## A search for a wanted elastic constant C44 among crystals with the antifluorite structure

The task is to find, among 11 crystals with the antifluorite structure, a crystal with an elastic constant C44 of 42.2 GPa. The tolerance is 1.0 GPa. The calculations use SevenNet-0 in SevenNet, one candidate at a time. Earlier calculations give the formation energy of each candidate. The table lists them.

```
candidate	formation energy (eV/atom)
Mg2Si	-0.11
Pd2Si	-0.66
Al2Cu	-0.20
In2Au	-0.25
Co2P	-0.57
Hf2Co	-0.12
Al2Pt	-0.95
Mg2Ge	-0.28
Mg2Pb	-0.05
Mg2Sn	-0.19
Al2Au	-0.45
```

Earlier results for crystals with the antifluorite structure show a pattern. Those with a higher formation energy mostly have a lower elastic constant C44. This guides our choice among them. First, Hf2Co is calculated. Its elastic constant C44 is 0.7 GPa. This result is too low. A crystal with a lower formation energy is tried next. That is Pd2Si, with a formation energy of −0.66 eV/atom. It gives 42.0 GPa. The value meets the target of 42.2 GPa. The search ends with this crystal.